Finding the strain along [001] under uniaxial stress that gives FeS2 (Pnnm) the transverse strain we want

Suppose we want the transverse strain of FeS2 (Pnnm) to be -0.17 %, give or take 0.04 %. What strain along [001] under uniaxial stress is needed? Calculations with LDA, using VASP, will tell us. Each calculation has to use one of the settings listed here: -1.6, -0.8, +0.8 and +1.6 %.

At +1.6 %, the first run comes out at -0.37 %. With the value currently too low, we can use the fact that a crystal that is stretched in one direction usually shrinks across it. This points us to -0.8 %, which gives 0.20 %.

The last two runs define a straight line, which crosses the target near +0.76 %. The closest setting on offer is +0.8 %. It gives -0.19 %. The result is close enough to the target value of -0.17 %, so no further runs are needed.

The runs discussed above are collected in the table below, in the order in which they were carried out.

\begin{tabular}{lr}
\hline
strain (\%) & transverse strain (\%) \\
\hline
1.6 & -0.37 \\
-0.8 & 0.20 \\
0.8 & -0.19 \\
\hline
\end{tabular}